### Finding a crystal with a chosen effective electron mass among crystals of space group R-3m

I look for an effective electron mass of 0.271 mₑ, within 0.009 mₑ, among 12 crystals of space group R-3m. Each candidate is calculated separately with PBEsol in the unnamed code.

Each candidate's minimum direct gap, taken from earlier calculations, is shown below.

| candidate | minimum direct gap (eV) |
|---|---|
| KBiO2 | 1.67 |
| K4BrCl3 | 4.55 |
| Ge5SnN8 | 1.30 |
| Cs2Sn2O3 | 0.86 |
| Al4GaN5 | 4.07 |
| NaBiO2 | 1.52 |
| K5CuSb2 | 1.00 |
| KAsO2 | 1.71 |
| Mg3ZnGe2O8 | 2.35 |
| Na3AgO2 | 1.60 |
| GaCuS2 | 1.37 |
| RbBiO2 | 1.57 |

For crystals of space group R-3m, I know from earlier results that the effective electron mass is mostly larger when the minimum direct gap is larger. I pick candidates accordingly.

I begin with K4BrCl3 and get an effective electron mass of 0.418 mₑ.

That is above the target. Next is Mg3ZnGe2O8, with a smaller minimum direct gap of 2.35 eV. Result: 0.293 mₑ.

A linear estimate gives a minimum direct gap of about 1.96 eV. Among the remaining candidates, KAsO2 is closest with 1.71 eV. It gives 0.365 mₑ.

Against expectation, KAsO2 ends up further from the target. Other things besides the minimum direct gap matter. I carry on. Because the last value is too high, the next candidate should have a smaller minimum direct gap. Cs2Sn2O3, at 0.86 eV, is chosen and yields 0.277 mₑ.

This is the crystal I was looking for.